Using PBE in VASP, we determined the strain along [11-20] under uniaxial stress required for the transverse strain of Al3Sb2As (P3m1) to equal -0.328 % within 0.070 %. Runs are available at -3, -1.5, +1.5 and +3 % and at no other settings.

The search started at -1.5 %, where the value obtained was 0.347 %. The next setting, +3 %, was selected on physical grounds: the value so far was too high, and a crystal that is stretched in one direction usually shrinks across it. This run gave -0.724 %. A straight line through the last two points reaches the target at about +1.3 %. The nearest available setting is +1.5 %, which gave -0.357 %. With this value inside the tolerance, the search was concluded.